### The band gap of Ca3Mn2O7 (Cmc2_1) as a function of strain along [001] under uniaxial stress: work so far

Using LDA in CP2K, we search for the strain along [001] under uniaxial stress that brings the band gap of Ca3Mn2O7 (Cmc2_1) to 0.42 eV, accepting any result within 0.01 eV. We did not relax the structures with the same method. They had been relaxed with r2SCAN before these calculations. The setup allows runs at -1.5, 0, +1.5 and +3 % only, and nothing in between.

Our first calculation was done at -1.5 %. It gives 0.48 eV. The first run already used the setting at the end of the range, and its value came out too high. Only settings on one side remain, so the next run used +1.5 %, which gave 0.42 eV. This result is inside the tolerance, so the search is complete.